### Share of S replaced by Te and the band gap of PtSeS (single layer)

The question addressed here is at which share of S replaced by Te the band gap of PtSeS (single layer) comes to 1.072 eV within 0.020 eV. Calculations with PBEsol in PySCF provide the answer. Runs can be carried out at 0, 33.3, 66.7 and 100 %, and at no other setting.

The search begins at 0 %, where the result is 1.524 eV. The value from the first run, made at the end of the available range, is too high. The search accordingly moves to the settings that remain on one side, beginning with 66.7 %, which gives 1.267 eV. The direction was correct but the change too small. A run further on, at 100 %, yields 1.058 eV. The result therefore matches the target of 1.072 eV within the tolerance, and no further runs are needed. An interpolation between the runs gives about 97.8 % for a value of precisely 1.072 eV.